Using HSE06@PBE in GPAW, we look for the strain along [0001] under uniaxial stress that brings the band gap of HfSiC2 (R3m) to 2.107 eV, within 0.003 eV. For the structures, we used geometries relaxed with r2SCAN. The set of possible runs is fixed: -2, -1, 0, +1 and +2 %.

We start at 0 %, which gives 2.089 eV.

Too low, then, and with one run there is no telling which direction helps. A run at -1 % follows and yields 2.105 eV. That is close enough to the target of 2.107 eV, and the search stops after two runs.